For TiAu2 (I4/mmm) I looked for the thickness of a film with (001) faces that gives a surface energy of 1.67 J/m², accepting a deviation of up to 0.01 J/m². The calculations were done with PBEsol in GPAW. I can run the calculation at 4.2, 8.5, 12.7 and 16.9 Å and at no other setting.

The first run, at 8.5 Å, gives 1.90 J/m². Too high. A single run gives no direction, so I added a run at 4.2 Å and got 1.67 J/m². This value is acceptable, and I stopped the search.